**Screening crystals of space group Cmc2_1 that contain arsenic for a given formation energy**

Which of 8 crystals of space group Cmc2_1 that contain arsenic has a formation energy of -0.363 eV/atom, within 0.010 eV/atom? I calculate the formation energy one candidate at a time with PBE in GPAW 26.7.0. I start from the mean nearest-neighbour distances of the candidates, which earlier calculations provide:

| candidate | mean nearest-neighbour distance (Å) |
|---|---|
| Al3As2P | 2.42 |
| SiAs2O5 | 1.73 |
| Al2GaAs3 | 2.48 |
| Ga3AsP2 | 2.41 |
| NiAs | 2.42 |
| Al3SbAs2 | 2.52 |
| Al3AsP2 | 2.40 |
| CdPb2As2 | 2.85 |

Within crystals of space group Cmc2_1 that contain arsenic, earlier results link a larger mean nearest-neighbour distance to a higher formation energy in most cases. I let this steer the search.

1. My first run is for Al3As2P. The formation energy is -0.529 eV/atom.
2. Too low. I pick Al3SbAs2, with a larger mean nearest-neighbour distance of 2.52 Å, and get -0.364 eV/atom.

It matches the target of -0.363 eV/atom, and I stop after two runs.